The share of Pt replaced by Pd that gives FeCoNiPt (Pm) a chosen mean nearest-neighbour distance

The task is to find a share of Pt replaced by Pd for FeCoNiPt (Pm). At that share of Pt replaced by Pd, the mean nearest-neighbour distance should be 2.487 Å, within 0.002 Å. Calculations with PBEsol in VASP answer this. The settings at which a calculation may be performed are restricted to 0, 33.3, 66.7 and 100 %.

Start at 33.3 %. The result is 2.476 Å.

The result falls short of the target. A second run is needed to find the direction. At 100 % the value is 2.442 Å.

The last two runs give a straight line. That line hits the target at roughly 12 %. So the next run is at 0 %. It yields 2.486 Å.

The target is met within the tolerance. That ends the search after three runs.